### Picking, from crystals that contain tellurium, a crystal with a chosen minimum direct gap

Problem: which of 12 crystals that contain tellurium has a minimum direct gap of 1.0 eV, within 0.1 eV? The minimum direct gap is calculated for one candidate at a time with HSE06@PBE in GPAW 26.7.0. The crystal structures used here had previously been relaxed with PBEsol.

The candidates, with their known mean atomic mass, are:

| candidate | structure | mean atomic mass (u) |
|---|---|---|
| Mg2Zn3PbTe6 | P3m1 | 101 |
| Sr2Li2TeC | Pmn2_1 | 55 |
| Na2TeH2O | Pm | 32 |
| Zn3TeO6 | R3 | 42 |
| Mg5Cd3Te8 | P222 | 92 |
| MgTe2 | Pa-3 | 93 |
| Zn2CdTe2Se | I-4m2 | 96 |
| LaInTeS | R3m | 103 |
| Pb6Te3Se2S | C2/m | 151 |
| MgCd3Te2Se2 | Pm | 97 |
| ZnHgPbTe3 | Imm2 | 143 |
| K2TeO3 | P-3 | 42 |

Among crystals that contain tellurium, earlier results show that the minimum direct gap is mostly smaller where the mean atomic mass is higher. This rule guides the search.

We begin with LaInTeS and obtain 2.1 eV.

Too high, then. Next is ZnHgPbTe3, whose mean atomic mass of 143 u is higher, and it yields 1.3 eV.

To bring the value down, Pb6Te3Se2S is calculated (mean atomic mass 151 u, higher): 0.8 eV.

In this exercise the search finds no crystal. The results so far, read with the guiding rule, narrow the mean atomic mass of the wanted crystal to the range from 143 u to 151 u. No untried candidate has a value in that range. The best result, 0.8 eV, belongs to Pb6Te3Se2S.